## The lattice parameter a of Y2GaInS6 (P-6m2) as a function of pressure

This search seeks the pressure for which Y2GaInS6 (P-6m2) has a lattice parameter a of 4.104 Å, with a tolerance of 0.004 Å. Each run is an LDA calculation performed in CP2K. Calculations are available only at the following settings: 0, 1.5, 3, 4.5 and 6 GPa.

The initial setting is 3 GPa. This gives 4.145 Å. So far the value is too high. It is known that pressure usually shortens the lattice parameters. The search therefore moves to 4.5 GPa, and the result is 4.125 Å. Drawing a straight line through the two most recent points, one expects the target at roughly 6.1 GPa. The run at 6 GPa, the nearest available setting, gives 4.106 Å. The target of 4.104 Å is thereby met within the tolerance, and the search stops here.